# On the pressure needed for a given lattice parameter c in MgSn5O6 (Cm)

The question here is the pressure at which MgSn5O6 (Cm) attains a lattice parameter c of 6.874 Å, within 0.020 Å, and it is answered by calculations with r2SCAN+D3(BJ) in GPAW 26.7.0. Runs could be performed at 0, 3, 6 and 9 GPa and at no other settings.

The first run, at 0 GPa, gives 7.167 Å. Here the value was too high, and pressure usually shortens the lattice parameters. The next setting chosen on that basis was 3 GPa, giving 6.977 Å. Drawing a straight line through the last two results puts the target near 4.6 GPa, so the next run is at 6 GPa, the closest setting available. It gives 6.862 Å. Since this is within the tolerance of the target value, the search was complete after three runs.